Biaxial strain in the (0001) plane and the density of AuPd (R-3m)

Calculations with EAM in LAMMPS 22 Jul 2025 show at which biaxial strain in the (0001) plane the density of AuPd (R-3m) comes to 16.037 g/cm³, within 0.010 g/cm³. The calculations can be done at -1, -0.5, 0, +0.5 and +1 % only.

At -0.5 %, the first run yields 15.967 g/cm³.

A value that is too low calls for a change of setting. Since stretching a crystal usually lowers its density, the change went toward -1 %. This gave 16.035 g/cm³. This matches the target within the tolerance, so the search ends after two runs.